Can one of 11 crystals of space group Imm2 reach a formation energy of −0.840 eV/atom? A match within 0.090 eV/atom counts. We test candidates one after another with PBE, run in Quantum ESPRESSO 7.5. Earlier calculations give the volume per atom of each candidate. The table lists them.

```
candidate,volume per atom (Å³)
CoNiPtSi6,14.1
Nb2AsP,16.9
TaCrN2,9.7
Si5Ge,20.9
AlIn2SbAs2,29.6
ZrTiPb2O6,13.8
BaTiSnPbO6,15.2
Al2CuAg,15.3
Zn3Se2S,22.3
In5Sb2As3,32.2
BaHfAl2O6,11.3
```

Earlier results give a useful hint, at least for crystals of space group Imm2. The volumes per atom and formation energies mostly move together. So a candidate with a larger volume per atom likely has a higher formation energy.

Zn3Se2S comes first. It gives −0.736 eV/atom. To bring the value down, we need a smaller volume per atom. Si5Ge has 20.9 Å³ and gives 0.010 eV/atom. Against expectation, Si5Ge moved the value away from the target. The volume per atom is only part of the story. We keep looking. To bring the value down, we need a smaller volume per atom. Al2CuAg has 15.3 Å³ and gives −0.063 eV/atom. Too high. TaCrN2 has a smaller volume per atom, namely 9.7 Å³, so it comes next. It gives −0.794 eV/atom. This is the crystal the search was looking for.